Here we search for a maximum zone-centre phonon frequency without LO shift of 305 cm⁻¹, within 7 cm⁻¹, among 13 crystals of two elements. Candidates are calculated one at a time with PET-OMat-S in UPET 0.3.1.

Earlier calculations give the volume per atom of each candidate, listed in the table below.

\begin{tabular}{lrr}
\hline
candidate & structure & volume per atom (Å³) \\
\hline
LaY2 & P-6m2 & 34.4 \\
TaNb & CsCl type & 18.3 \\
Au7Mo & Fm-3m & 17.9 \\
NiAs & NiAs type & 14.4 \\
PbBi & rock salt & 34.5 \\
V3Cu2 & I4/mmm & 12.9 \\
Sr3As2 & R-3c & 37.7 \\
MnNi7 & Cmmm & 11.0 \\
TiNi & CsCl type & 13.6 \\
ScAg & CsCl type & 20.3 \\
TiIn & CsCl type & 19.3 \\
In4Ni & I4/mmm & 22.9 \\
VN & rock salt & 8.8 \\
\hline
\end{tabular}

Earlier results for crystals of two elements show that those with a larger volume per atom mostly have a lower maximum zone-centre phonon frequency without LO shift. We use this to guide the choice.

Our first run is for LaY2, which gives 137 cm⁻¹. The result is below the target. We therefore pick a crystal with a smaller volume per atom, NiAs (14.4 Å³), and get 272 cm⁻¹. A straight line through the last two results puts the target at a volume per atom of about 9.5 Å³. Of the remaining candidates, VN (8.8 Å³) comes nearest, and it gives 350 cm⁻¹. Fitting a straight line through the last two results, the target lies near a volume per atom of 12.0 Å³. So we try V3Cu2, with a volume per atom of 12.9 Å³, and obtain 301 cm⁻¹. We are within the tolerance now, so the search stops here with this crystal after four runs.